To find the shear strain between [110] and [001] at which BaLiF3 (cubic perovskite) has a mean nearest-neighbour distance of 2.159 Å (within 0.001 Å), I ran a series of MACE-MPA-0+D3(BJ) calculations in MACE. Runs are possible at 0, +1.5, +3 and +4.5 % and at no other settings.

At +3 %, the calculation gives 2.162 Å. The value is above the target. Since one point does not indicate the direction, I tried 0 % next, which gave 2.167 Å. Linearly, the target would be reached at about +4.8 %. The nearest setting available is +4.5 %, and it yields 2.159 Å. At +4.5 %, the result of 2.159 Å meets the target of 2.159 Å. This took three runs.